Runs in Quantum ESPRESSO with PBE are used to find the pressure at which the minimum direct gap of Ge2CO6 (C222) comes to 3.40 eV, to within 0.02 eV. Runs are possible only at 0, 2.5, 5 and 7.5 GPa.

The search begins at 0 GPa, which gives 3.25 eV.

Since the first run sat at the edge of the available settings and its value was too low, the remaining settings all lie on one side. Of these, 2.5 GPa is tried next and gives 3.41 eV.

That meets the target of 3.40 eV within the tolerance, so no further runs are needed.

Interpolated between runs, the value would be exactly 3.40 eV at about 2.34 GPa.